Selecting from crystals that contain copper by minimum direct gap

Here the search runs over 8 crystals that contain copper, seeking a minimum direct gap of 1.73 eV within 0.03 eV. We compute one candidate at a time, with r2SCANh in VASP 6.6.1. The crystal structures had been relaxed beforehand with a different method, HSE06.

The candidates and their known mean atomic masses are as follows.

| candidate | mean atomic mass (u) |
|---|---|
| Ga2CuAgSe4 (I-4) | 78.34 |
| CuBSe2 (I-42d) | 58.07 |
| AlGaCu2Te4 (Pc) | 91.77 |
| Zn2InCuS4 (I-42m) | 54.67 |
| VCuO3 (R-3) | 32.50 |
| Ga3CuP2S2 (P-4m2) | 49.85 |
| Ga3CuP2Se2 (P-4m2) | 61.58 |
| Ga3CuP2Te2 (P-4m2) | 73.73 |

The choice is guided by what earlier results show for crystals that contain copper, namely that a higher mean atomic mass mostly comes with a smaller minimum direct gap.

The search begins with Ga3CuP2Te2, which gives 1.13 eV.

That is too low, so next we take a crystal with a lower mean atomic mass: Ga3CuP2S2, whose mean atomic mass is 49.85 u. It gives 1.71 eV.

This is the crystal we were looking for, and the search ends here.